Screening crystals that contain zinc by minimum direct gap

The aim is to find, among 15 crystals that contain zinc, a crystal whose minimum direct gap is 1.41 eV within 0.10 eV. We calculate one candidate after another, using PBEsol in VASP 6.6.1. Before starting, we gather the formation energies of the candidates from earlier calculations, as shown in the table below.

| candidate | structure | formation energy (eV/atom) |
|---|---|---|
| ZnAg2SiTe4 | I-4 | −0.1320 |
| Zn3CdTe3Se | Pmm2 | −0.4411 |
| La2TiZnO6 | R-3 | −3.0880 |
| Mg2Zn2TeSe3 | Pm | −0.8500 |
| Mg3ZnO4 | R-3m | −2.4649 |
| Zn4AlGaO7 | P6_3/mmc | −1.8700 |
| ZnBeTeS | R3m | −0.4631 |
| MgZn2O3 | Cc | −1.8899 |
| Mg2ZnCd2Te5 | R3m | −0.5461 |
| Zn2CdO3 | Cmc2_1 | −1.3344 |
| Sc3Zn2GaO8 | R-3m | −2.6981 |
| Zn3PbSe2S2 | Cmm2 | −0.5438 |
| Zn2Cd2Te2SeS | P3m1 | −0.5004 |
| LiZnN | half-Heusler | −0.3605 |
| Mg3ZnSe2S2 | P3m1 | −1.1358 |

Among crystals that contain zinc, a higher formation energy has mostly gone together with a smaller minimum direct gap in earlier results. This helps us decide which candidate to try. Our first choice is Mg3ZnO4. Its minimum direct gap is 3.28 eV. To bring the result down, we choose Mg2ZnCd2Te5, whose formation energy is higher at −0.5461 eV/atom. The calculation gives 1.03 eV. From the last two results, a straight line reaches the target at a formation energy of about −0.8702 eV/atom. We take Mg2Zn2TeSe3 (−0.8500 eV/atom), the nearest remaining candidate, and get 1.37 eV. Its value matches the target of 1.41 eV within the tolerance, so this is the crystal the search was meant to find.